Finding the biaxial strain in the (001) plane at which HfSi5N8 (I-4) reaches a given volume per atom

In this example, the biaxial strain in the (001) plane is sought at which the volume per atom of HfSi5N8 (I-4) reaches 10.38 Å³, within 0.01 Å³. The question is answered by calculations with SCAN+rVV10 in VASP 6.6.1. It should be kept in mind that runs are possible at 0, +1, +2 and +3 % and at no other settings.

At 0 %, the first run gives 10.34 Å³. A value that is too low has been obtained. As stretching a crystal usually gives it more volume, the next run is made at +1 %. This run yields 10.41 Å³. The target of 10.38 Å³ lies between the results for the neighbouring settings 0 % and +1 %, but neither result is within the tolerance. No setting meets the target. The closest is +1 %, with 10.41 Å³. A straight line between the two results reaches the target at about +0.6 %.